### Locating a crystal with a specified elastic constant C44 among crystals that contain carbon

This search aimed to find, among 14 crystals that contain carbon, one whose elastic constant C44 came within 5.0 GPa of 34.3 GPa. Each candidate was calculated in turn with SevenNet-l3i5 using SevenNet 0.13.0. The table below lists the formation energy of the candidates, as obtained in earlier calculations.

\begin{tabular}{lrr}
\hline
candidate & structure & formation energy (eV/atom) \\
\hline
Al2TeC & R3m & -0.0634 \\
HfC & rock salt & -1.0021 \\
ZnCr4GeC2 & P-6m2 & -0.1772 \\
HfMoSiC & R3m & -0.5450 \\
TiMoCN & P4/mmm & -0.7107 \\
TaCrC2 & R-3m & -0.2254 \\
HfNbSiC & R3m & -0.7132 \\
NbSiC2 & R3m & 0.0554 \\
TiNb2CN2 & P3m1 & -1.0226 \\
TaWC & R3m & -0.2435 \\
Ti3Nb3Si2C4 & P3m1 & -0.7432 \\
SmB5C & P4mm & -0.2955 \\
TaMoAsC & P3m1 & -0.1805 \\
Si5SnC6 & P3m1 & -0.0060 \\
\hline
\end{tabular}

Earlier results for crystals that contain carbon showed that those with a higher formation energy mostly had a lower elastic constant C44, and this guided the choice of candidates.

The first candidate was TaWC, whose elastic constant C44 came out as 51.8 GPa.

The value exceeded the target, and Al2TeC, whose formation energy of -0.0634 eV/atom was higher, was calculated next. It gave 13.0 GPa.

A linear estimate from the last two results put the target near a formation energy of -0.1623 eV/atom. The closest remaining candidate was ZnCr4GeC2 (-0.1772 eV/atom), which gave 38.2 GPa.

This was the crystal that had been sought, and the search ended there.